For GeO2 (P6_222), what pressure gives a density of 3.564 g/cm³ within 0.020 g/cm³? Calculations with PET-OMat-S, done in UPET, will tell us. The calculations can only be run at the following settings: 0, 3, 6 and 9 GPa.

We begin at 0 GPa and obtain 3.449 g/cm³. The result so far is too low. Since pressure raises the density, the next setting should lie on the side that corrects this, so we ran 6 GPa, which gave 3.680 g/cm³. Drawing a straight line through the last two results, we expect the target near 3.0 GPa. We take the closest setting we can, 3 GPa, and get 3.565 g/cm³. The value is within the tolerance, which completes the search after three runs.

To see the runs side by side, the table below gives each of them in the order it was carried out.

| pressure (GPa) | density (g/cm³) |
|---|---|
| 0 | 3.449 |
| 6 | 3.680 |
| 3 | 3.565 |